### A search over crystals of space group P31m for a target net spin moment per atom

The goal is a net spin moment per atom of 1.018 μB, within 0.050 μB. The candidates are 10 crystals of space group P31m. We compute them one by one using PBE in VASP.

From earlier calculations, we already know the volume per atom of each candidate. Here they are.

```
candidate	volume per atom (Å³)
TiMn2Pd3	15.1
NiCu3Pt2Ir3	13.7
Mn17Ag3Sn3Sb3	15.8
Ni2Cu3PtIr3	13.2
V17Au3Sn6	15.9
NiAg9Sn3	18.9
Zn5CuO6	12.4
FeCoNiPd	12.4
Li17Ni3Sn6	16.9
FeCo3Ni3Pd5	13.1
```

Here is a rule of thumb for crystals of space group P31m. When the volume per atom is larger, the net spin moment per atom is mostly smaller. Earlier results support this, and we use it to choose.

The first candidate is V17Au3Sn6. Its net spin moment per atom comes out at 0.058 μB.

Too low. We move to FeCo3Ni3Pd5, whose volume per atom is smaller at 13.1 Å³. That gives 1.007 μB.

That is close enough to the target. This crystal is the one, and it took two runs to find.